I go through 11 crystals that contain antimony one by one, calculating the mean nearest-neighbour distance with PBEsol in VASP, until one is within 0.0200 Å of 2.0944 Å.

For all candidates the mean atomic mass is known beforehand, as listed here:

```
candidate,mean atomic mass (u)
Al2BSbAs2 (P3m1),56
Fe4Sb3AsS4 (P1),66
B4Sb3P (P-43m),55
B4SbAsP2 (Cm),38
AlSb2As2N (I-4m2),72
Ga4SbP3 (R3m),62
GeSb2Te2Se2 (Imm2),104
Ca8Sb4H2O (I4/mmm),55
Al4Sb3P (P-4m2),63
In8Sb3As4N (P3m1),100
Ba2SrPt3Sb3 (R32),146
```

Earlier results for crystals that contain antimony show that those with a higher mean atomic mass mostly have a larger mean nearest-neighbour distance. I use this to choose the next candidate.

First candidate: Al4Sb3P. Its mean nearest-neighbour distance comes out as 2.5726 Å.

That is above the target. I move to a lower mean atomic mass and take B4SbAsP2 (38 u), which gives 1.9996 Å.

Below target, so I go to B4Sb3P, with a higher mean atomic mass of 55 u, and get 2.1061 Å.

This is the crystal I was looking for, and the search ends after three runs.